This memo sets out a search among 16 crystals that contain arsenic for a band gap of 0.278 eV within 0.040 eV, calculating one candidate at a time with PBE+D3(BJ) in GPAW. All structures were first relaxed at the PBEsol level.

Each candidate's mean atomic mass is known in advance, as shown here.

```
candidate,structure,mean atomic mass (u)
Al3Sb2As,P3m1,66.56
CaGa2As2,P2_1/c,65.87
Mg3SbAs,Pmm2,53.92
AlGa2InAs4,Pm,72.62
Ga2SbAs,P-4m2,84.03
AlGaIn2Sb2As2,Pmm2,89.96
Al3Ga3As5P,Cm,57.97
Cd3As2,P4_2/nmc,97.41
Al8AsP7,Cm,31.72
GaSbAsP,P3m1,74.34
Ga3InAs3P,Pm,72.47
Ga4As2PN,Aem2,59.21
Al2GaInSb2As2,Pmm2,78.98
Sr3Zn6Sb3As2P,P31m,80.08
AlGa2BAs4,P3m1,59.62
In5Sb2As3,Cm,104.24
```

In crystals that contain arsenic, earlier calculations show the band gap tending to be smaller when the mean atomic mass is higher. Candidates are chosen with this in mind.

The first candidate is CaGa2As2, with a band gap of 0.959 eV. The value exceeds the target. We therefore moved to Cd3As2, whose mean atomic mass is higher at 97.41 u, and obtained 0.000 eV. The last two results, joined by a straight line, point to a mean atomic mass of about 88.27 u. AlGaIn2Sb2As2, with 89.96 u, is the closest remaining candidate and gives 0.000 eV. Next comes Al2GaInSb2As2, chosen for its lower mean atomic mass of 78.98 u because the last result was too low, and it yields 0.268 eV. That identifies the crystal sought. The search is complete after four runs.